There are 10 crystals that contain bromine to choose from, and the one wanted has an effective electron mass of 0.43 mₑ, to within 0.01 mₑ. Its effective electron mass is found by calculations with PBE+D3 in SIESTA 5.4.2, done for one candidate after another. Earlier calculations give the minimum direct gap for every candidate, as shown in the following table.

```json
[
  {"candidate": "K2SnPbBr6", "structure": "P4/mmm", "minimum direct gap (eV)": 0.88},
  {"candidate": "Cs2LiBiBr6", "structure": "Fm-3m", "minimum direct gap (eV)": 3.07},
  {"candidate": "Na6CdBr8", "structure": "Fm-3m", "minimum direct gap (eV)": 3.45},
  {"candidate": "Cs2CdSnBr5Cl", "structure": "Amm2", "minimum direct gap (eV)": 1.67},
  {"candidate": "KBr", "structure": "rock salt", "minimum direct gap (eV)": 4.48},
  {"candidate": "Ag2BrF", "structure": "P4/nmm", "minimum direct gap (eV)": 1.77},
  {"candidate": "Mg4CBr4", "structure": "I4/mmm", "minimum direct gap (eV)": 1.03},
  {"candidate": "BiSBr", "structure": "Pnma", "minimum direct gap (eV)": 1.88},
  {"candidate": "RbBr", "structure": "rock salt", "minimum direct gap (eV)": 4.29},
  {"candidate": "MgHgBr4", "structure": "P-4m2", "minimum direct gap (eV)": 2.21}
]
```

Earlier results for crystals that contain bromine show that those with a larger minimum direct gap mostly also have a larger effective electron mass. This was used to guide the choice of candidates.

1. The first candidate is Cs2CdSnBr5Cl, and its effective electron mass comes out as 0.28 mₑ.
2. Since the result is below the target, a crystal with a larger minimum direct gap is chosen next. This is Na6CdBr8, whose minimum direct gap is 3.45 eV, and it gives 0.43 mₑ.

Since this lies within the tolerance, this crystal is the one being searched for.